Which of 13 crystals that contain mercury attains a density of 6.98 g/cm³, within a tolerance of 0.20 g/cm³? Candidates are calculated in turn, at the LDA level in CP2K.

For each candidate, the mean atomic mass is available beforehand, as shown below.

| candidate | structure | mean atomic mass (u) |
|---|---|---|
| MgHgO2 | R-3m | 64.22 |
| Hg3SiTe | Pmmm | 151.49 |
| Cd5HgTe3Se3 | Cm | 115.20 |
| HgS | P3_121 | 116.33 |
| Mg2CdHg2Te3S2 | Cm | 100.91 |
| LaCdHg2 | Heusler | 163.12 |
| Mg6HgSn | P4/mmm | 58.14 |
| Cd4HgSe5 | P6_3mc | 104.51 |
| HgSnPb3S5 | I4mm | 110.12 |
| Hg5Te4Se | I-4m2 | 159.23 |
| HgPbBi2 | P4/mmm | 206.44 |
| Hg3Se2S | P3m1 | 131.96 |
| ZnHgTeSe | R3m | 118.14 |

For crystals that contain mercury, previous results indicate that the density tends to be higher when the mean atomic mass is higher. This tendency informs which candidate is tried. The first candidate is LaCdHg2, whose density comes out at 11.41 g/cm³. Being too high, the result points towards a lower mean atomic mass. The choice falls on Mg2CdHg2Te3S2 (100.91 u), which gives 5.75 g/cm³. The two most recent results, taken as lying on a straight line, indicate a mean atomic mass of approximately 114.43 u. Cd5HgTe3Se3, with 115.20 u, is closest to this and yields 6.26 g/cm³. Of the candidates not yet calculated, Hg3Se2S, with a mean atomic mass of 131.96 u, lies nearest to the linear estimate of 135.37 u. It gives 8.11 g/cm³. A linear estimate places the target at a mean atomic mass of about 121.72 u, and the remaining candidate nearest to it is ZnHgTeSe, whose mean atomic mass is 118.14 u. Its result is 7.10 g/cm³. This is the crystal that was sought, and the search ends after five runs.